To find a crystal among 12 crystals of the Cu3Au type with a lattice parameter a of 3.86 Å, within 0.02 Å, the candidates were calculated one by one with r2SCAN+SOC, using the unnamed plane-wave code.

The search made use of the mean atomic mass, known for every candidate, as listed in the following table.

```
candidate  mean atomic mass (u)
TaPt3                    191.55
LuIn3                    129.86
TaRu3                    121.04
AlCu3                     54.41
CuAg3                     96.79
Cu3Ge                     65.82
Ag3Pt                    129.67
ZrIr3                    166.97
HfRh3                    121.81
Cu3Au                     96.90
Cu3Pd                     74.26
Cu3Pt                     96.43
```

Earlier results for crystals of the Cu3Au type showed that those with a higher mean atomic mass mostly had a larger lattice parameter a, and this guided the choice of candidates.

First, HfRh3 was calculated, with a result of 3.91 Å. The result was too high. A candidate with a lower mean atomic mass was therefore chosen, TaRu3 at 121.04 u, and it gave 3.87 Å. This crystal therefore matched the target of 3.86 Å, and the search was complete after two runs.